**Which share of Sc replaced by Y gives Sc2InN3 (Pmmm) the density we want?**

The task is to find the share of Sc replaced by Y at which Sc2InN3 (Pmmm) has a density of 6.71 g/cm³, within 0.04 g/cm³. I use PBEsol in VASP for the calculations. Runs are available at 0, 25, 50, 75 and 100 % and at no other setting.

My first run, at 25 %, gives 6.08 g/cm³. The result falls short of the target, and a single run gives no direction. I therefore try 75 %, which yields 6.50 g/cm³.

I fit a straight line to the last two runs and read off about 100 %. The run at 100 %, the nearest available setting, gives 6.71 g/cm³. The result lies within the tolerance, so I am done after three runs.